The question addressed was at which pressure the volume per atom of Ge5Te3Se2 (R-3m) attains 25.03 Å³, within 0.05 Å³. It was answered by PET-OMat-S calculations performed with UPET 0.3.1. No runs can be carried out except at 0, 0.5, 1, 1.5 and 2 GPa.

At 1.5 GPa, a value of 24.56 Å³ was obtained in the first run.

So far the result is too low. It is known that pressure lowers the volume per atom. Accordingly, 0.5 GPa is chosen as the next setting, and 25.02 Å³ is obtained.

The target of 25.03 Å³ is thus met within the tolerance, and the search is ended after two runs.